The aim is to find the biaxial strain in the (001) plane at which GaAs (zinc blende) has a mean nearest-neighbour distance of 2.465 Å, to within 0.001 Å. Runs are made with PBE in CP2K 2026.2. The available settings are -3, -2, -1 and 0 %. Runs at other values are not possible.

Run 1 is at -2 %. It gives 2.474 Å. Current value: too high. Because stretching a crystal usually moves its atoms apart, the search moves toward -3 %. Result: 2.465 Å. Since this lies within the tolerance, the setting is accepted and the search ends.